Which of the crystals of space group C2 meets the maximum zone-centre phonon frequency without LO shift requirement

We calculate the maximum zone-centre phonon frequency without LO shift of 11 crystals of space group C2 one by one with SevenNet-0 in SevenNet until one lands within 40.00 cm⁻¹ of 390.69 cm⁻¹. The following table gives the mean atomic mass of every candidate.

```
candidate   mean atomic mass (u)
SnC3O8                      23.6
Ga2In4As5P                  83.7
SnC2O6                      26.5
In4N3F3                     55.8
Sc5Zr3Si8                   45.2
Mg10AlBi                    39.9
Mg10GaBi                    43.5
Si2SnCO8                    26.2
Si2GeSnO8                   31.3
Al8NiCu3                    38.8
KCrAs2O7                    32.1
```

The choice draws on earlier results for crystals of space group C2: where the mean atomic mass is higher, the maximum zone-centre phonon frequency without LO shift is mostly lower. The first candidate is KCrAs2O7, with a maximum zone-centre phonon frequency without LO shift of 802.47 cm⁻¹. To bring the value down, we pick a crystal with a higher mean atomic mass, Sc5Zr3Si8 at 45.2 u. It gives 377.49 cm⁻¹. Sc5Zr3Si8 returns 377.49 cm⁻¹ and meets the target, which closes the search after two runs.